**Selecting from crystals of space group P4/mmm that contain boron by elastic constant C12**

The task is to find, among 8 crystals of space group P4/mmm that contain boron, a crystal with an elastic constant C12 of 52.0 GPa, within 0.8 GPa. Each candidate is calculated in turn with SevenNet-l3i5 in SevenNet.

For each candidate, the mean nearest-neighbour distance is known from earlier calculations and appears below.

```
candidate  mean nearest-neighbour distance (Å)
KSiB12                                  1.8680
SrSiB12                                 1.8734
BaSiB12                                 1.8976
Mg3BN3                                  1.7697
CaSiB12                                 1.8578
ZrVB2                                   2.3206
LaSiB12                                 1.8626
Cd3BN3                                  1.9173
```

Earlier results for crystals of space group P4/mmm that contain boron show that those with a larger mean nearest-neighbour distance mostly have a higher elastic constant C12. We use this to guide the choice.

1. The first candidate is ZrVB2, with an elastic constant C12 of 185.3 GPa.
2. That is too high, so the next candidate should have a smaller mean nearest-neighbour distance: CaSiB12, with 1.8578 Å. It gives 52.3 GPa.

That meets the target of 52.0 GPa, and this crystal is the one we were after.